## Target ionisation energy in films with (0001) faces: candidate search

Among 10 films with (0001) faces, one with an ionisation energy of 6.91 eV ± 0.20 eV is sought. Each candidate is calculated in turn, using PBEsol in Quantum ESPRESSO. Previously calculated mean nearest-neighbour distances of the candidates are as follows.

\begin{tabular}{lrrr}
\hline
candidate & crystal structure & film & mean nearest-neighbour distance (Å) \\
\hline
Ga2O3(0001) & R-3c & 9.0 Å & 1.88 \\
Ba3GaN3(0001) & P6\_3/m & 5.7 Å & 2.22 \\
Te(0001) & P3\_121 & 6.0 Å & 3.03 \\
Ti3Zn2O8(0001) & R-3m & 14.1 Å & 1.93 \\
La2O3(0001) & P-3m1 & 18.1 Å & 2.42 \\
MgTiO3(0001) & R-3 & 13.9 Å & 1.89 \\
LaCl3(0001) & P6\_3/m & 6.5 Å & 2.77 \\
SiO2(0001) & P3\_121 & 16.4 Å & 1.61 \\
Sr3CrN3(0001) & P6\_3/m & 5.2 Å & 2.07 \\
CaPb2Sb2(0001) & – & 8 Å, Pb at the surface & 3.09 \\
\hline
\end{tabular}

Earlier results for films with (0001) faces show that those with a larger mean nearest-neighbour distance mostly have a lower ionisation energy. This guides the choice of candidates. The first candidate is MgTiO3(0001), with an ionisation energy of 5.94 eV. That is too low. Next comes a crystal with a smaller mean nearest-neighbour distance: SiO2(0001), at 1.61 Å. It gives 8.39 eV. The last two results, joined by a straight line, place the target near a mean nearest-neighbour distance of 1.78 Å. Ga2O3(0001), with 1.88 Å, is closest of those left. Result: 6.93 eV. This crystal matches the target of 6.91 eV. The search ends after three runs.